The aim was to find which of 11 crystals of space group I4/mmm had a bulk modulus of 203.65 GPa, within 6.00 GPa. The bulk modulus was calculated with HSE06 in the unnamed plane-wave code for one candidate at a time.

The following table records the formation energy of the candidates, taken from calculations made earlier.

| candidate | formation energy (eV/atom) |
|---|---|
| Ti3C2N | -1.3362 |
| NbAl5Pt2 | -0.7504 |
| NbAl5Ni2 | -0.6014 |
| ZrCo2Si2 | -0.6779 |
| Hf3C2N | -1.3615 |
| Nb2Ru | -0.3154 |
| Ti3VC4 | -0.9100 |
| Cr2Al | 0.5374 |
| InNiSn | -0.1792 |
| Zr3C2N | -1.3411 |
| NbPt2 | -0.8528 |

The choice of candidates was guided by earlier results for crystals of space group I4/mmm, in which the bulk modulus was mostly lower where the formation energy was higher.

For Hf3C2N, the first candidate, the calculated bulk modulus was 261.32 GPa. The value lay above the target, so the search moved to a higher formation energy. For NbPt2, with -0.8528 eV/atom, the calculation gave 263.06 GPa. The outcome for NbPt2 did not follow the rule of thumb, showing that the formation energy was only a partial guide, and the search continued. Being too high, the result led to the choice of Nb2Ru, a crystal with a higher formation energy of -0.3154 eV/atom, which yielded 239.56 GPa. A linear estimate based on the last two results gave a formation energy of about 0.5058 eV/atom. The candidate Cr2Al, with 0.5374 eV/atom, was closest and resulted in 206.08 GPa. This crystal satisfied the requirement of 203.65 GPa, and the search closed after four runs.